**Screening crystals that contain gallium by minimum direct gap**

Among 11 crystals that contain gallium, one with a minimum direct gap of 0.660 eV (tolerance 0.070 eV) is sought. Each candidate is calculated separately, revTPSS in VASP. The crystal structures had been relaxed with PBEsol before these calculations.

Candidates with their known mean atomic mass:

```
candidate   structure  mean atomic mass (u)
Sc2GaN3          Immm                    34
Ga3In2As5       I-4m2                    81
AlGa2SbAs2       Imm2                    73
Ga3AlN4          R-3m                    37
Ga3InN4          Amm2                    48
Y2GaInN4          R3m                    52
AlGa2InS6          R3                    47
GaAlP2            R3m                    40
Ga2BP3           P3m1                    41
Ga3In2As4P        R3m                    77
Ga2InP3            R3                    58
```

Earlier results for crystals that contain gallium show that those with a higher mean atomic mass mostly have a smaller minimum direct gap. This guides the choice of the next candidate. First candidate: Ga2BP3, minimum direct gap 0.979 eV. Too high, so a crystal with a higher mean atomic mass is next: AlGa2InS6 (mean atomic mass 47 u). It gives 1.540 eV. The rule of thumb fails for AlGa2InS6: its result moved away from the target. So mean atomic mass is not the only factor. The search goes on. To bring the value down, Ga3In2As4P is chosen for its higher mean atomic mass (77 u). Result: 0.154 eV. Too low. Ga2InP3, whose mean atomic mass is 58 u, is lower in mean atomic mass and gives 1.094 eV. To bring the value down, AlGa2SbAs2 is chosen for its higher mean atomic mass (73 u). Result: 0.610 eV. The result is close enough to 0.660 eV, and the search ends with this crystal.